The Young's modulus of 12 crystals that contain potassium is not yet known. One with 310.0 GPa, within 10.0 GPa, is wanted. They are calculated one at a time with PBE in the unnamed plane-wave code.

Earlier calculations give the mean nearest-neighbour distance for each candidate. They are listed below.

| candidate | structure | mean nearest-neighbour distance (Å) |
|---|---|---|
| K2TaSbO6 | P4/mmm | 2.17 |
| K2CaIN | P4/mmm | 2.84 |
| K2TaAsO6 | Fm-3m | 2.07 |
| KYS2 | R-3m | 2.88 |
| K2TiAs2 | Ibam | 2.85 |
| KLaTi2O6 | Fm-3m | 2.13 |
| KSbO3 | R-3 | 2.15 |
| KBa4Bi3O | I4/mcm | 2.93 |
| K4Na2Al2AsP3 | Cm | 2.81 |
| K2NaAlAs2 | Ibam | 2.89 |
| KLaNb2O6 | P4/mmm | 2.18 |
| KBiO2 | R-3m | 2.55 |

Among crystals that contain potassium, those with a larger mean nearest-neighbour distance mostly have a lower Young's modulus. Earlier results show this. The search uses it. The search starts with KSbO3. The result is 80.6 GPa. That is too low. The next candidate has a smaller mean nearest-neighbour distance. It is K2TaAsO6, at 2.07 Å, and it gives 310.1 GPa. This is the crystal sought. The search took two runs.